Among 14 crystals that contain tin, we seek one with an effective hole mass of 0.81 mₑ to within 0.03 mₑ, calculating the effective hole mass with PBE+D3(BJ) in GPAW for one candidate at a time.

Earlier calculations provide the band gap for every candidate, as summarised in the following table.

| candidate | band gap (eV) |
|---|---|
| ZnSnS3 (P3m1) | 0.330 |
| ZrHfSn3Se5S5 (P3m1) | 0.383 |
| MgSn5O6 (Pm) | 0.906 |
| SnPBr (P3m1) | 0.440 |
| Sr2SnPbF8 (P4mm) | 3.416 |
| MgCdSn2O4 (Pm) | 0.550 |
| MgSnO2 (Amm2) | 0.592 |
| ZnSn2O3 (Cmm2) | 0.679 |
| PtSn2SeS5 (Cm) | 0.819 |
| SnO (Pmn2_1) | 1.260 |
| PtSn3Se3S5 (Pm) | 0.423 |
| GeSnS4 (P3m1) | 0.499 |
| Zn3CdSn2O6 (Pmm2) | 0.340 |
| Hf2SnS6 (P-3m1) | 0.900 |

The choice of candidates is guided by the observation, from earlier results for crystals that contain tin, that a larger band gap tends to coincide with a larger effective hole mass. We begin with ZnSn2O3, for which the effective hole mass is 0.40 mₑ. As this falls short of the target, a crystal with a larger band gap is chosen next: SnO, with 1.260 eV, which gives 0.85 mₑ. The last two results, joined by a straight line, point to a band gap of about 1.208 eV. Among the candidates left, MgSn5O6 is nearest, with 0.906 eV, and gives 0.83 mₑ. This crystal thus satisfies the target, and the search ends after three runs in total.